r2SCAN calculations in the unnamed plane-wave code, one candidate at a time, seek a band gap of 1.37 eV (within 0.07 eV) among 9 films that contain indium. The mean nearest-neighbour distance of each candidate is known from earlier calculations:

```
candidate             crystal structure    film  mean nearest-neighbour distance (Å)
AlGaIn3Sb5(11-20)                   R3m   4.5 Å                                 2.70
InAu3Sb2(100)                    I4/mmm   5.9 Å                                 2.75
Zr3AlIn2(110)                    P4/mmm   8.7 Å                                 3.01
Al3In3SbAs3P2(10-10)               P31m  18.6 Å                                 2.47
In5P3N2(11-20)                      R3m   7.8 Å                                 2.28
InAgS2(010)                      Pna2_1   8.2 Å                                 2.44
Hf2InPt2Sb(110)                   I-42d   6.7 Å                                 2.70
ScInO3(11-20)                       R-3  10.7 Å                                 2.05
Al2GaIn2P5(11-20)                   R3m   8.0 Å                                 2.37
```

For films that contain indium, earlier results link a larger mean nearest-neighbour distance mostly to a smaller band gap. The search uses this to choose candidates.

For InAgS2(010), the first candidate, the band gap is 1.65 eV. To bring the value down, Al3In3SbAs3P2(10-10) with a larger mean nearest-neighbour distance (2.47 Å) is calculated next: 1.37 eV. The value falls inside the tolerance, so the search stops with this crystal.